# Finding the biaxial strain in the (001) plane at which Ag5BrCl4 (C2/m) reaches a target minimum direct gap

Calculations with PBEsol in ABINIT 10.8.3 are used to determine the biaxial strain in the (001) plane at which the minimum direct gap of Ag5BrCl4 (C2/m) equals 0.81 eV, within a tolerance of 0.01 eV. The setup permits calculations at -3, -1.5, 0, +1.5 and +3 %, and no other values can be chosen.

The run at 0 % serves as a starting point and gives 0.89 eV. This is too high. Since a single run does not show in which direction to proceed, a second run is made at +3 %. It gives 0.97 eV. A linear estimate from the last two runs places the target near -3.0 %. We therefore run at -3 %, the closest setting available, and obtain 0.81 eV. This result lies within the tolerance of the target, and the search ends here.